Runs with optB88-vdW in SIESTA 5.4.2 are used to find a crystal with a formation energy of -2.78 eV/atom, within 0.10 eV/atom. There are 14 crystals that contain tantalum to choose from, and they are calculated one at a time. The table shows the mean nearest-neighbour distance for each candidate. These values were obtained in earlier calculations.

```
candidate           mean nearest-neighbour distance (Å)
Ta3Si4Ge2 (C222)                                 2.6010
TiTaN2O (Fmmm)                                   2.0359
LiTaNbAgO6 (C2)                                  2.0137
TaNbIr2 (P4/mmm)                                 2.8048
TaNbV2O8 (C2/m)                                  1.9984
TaGa (P4/mmm)                                    2.8424
TaMo (CsCl type)                                 2.7968
Ti2TaSi4Ge2 (P2)                                 2.6076
TaMo3S8 (P-6m2)                                  2.4450
HfTa2WO8 (P-1)                                   2.0331
Ta5WC6 (C2/m)                                    2.2279
Ta2NbW3C5 (P1)                                   2.1523
TaNbO5 (I4mm)                                    1.9185
TiTa2Si4Ge2 (C222)                               2.6137
```

Among crystals that contain tantalum, a larger mean nearest-neighbour distance mostly goes with a higher formation energy. The search uses this to pick candidates.

The search starts with TaNbIr2. The result is -0.59 eV/atom.

The result is too high. So the search turns to a smaller mean nearest-neighbour distance. The choice is Ta2NbW3C5, at 2.1523 Å. Its result is -0.33 eV/atom.

The result for Ta2NbW3C5 departs from the expected trend. The mean nearest-neighbour distance does not account for everything. Further candidates follow. Since the value is too high, TaNbO5 is tried next for its smaller mean nearest-neighbour distance of 1.9185 Å. It gives -2.83 eV/atom.

The tolerance is met. The search ends after three runs.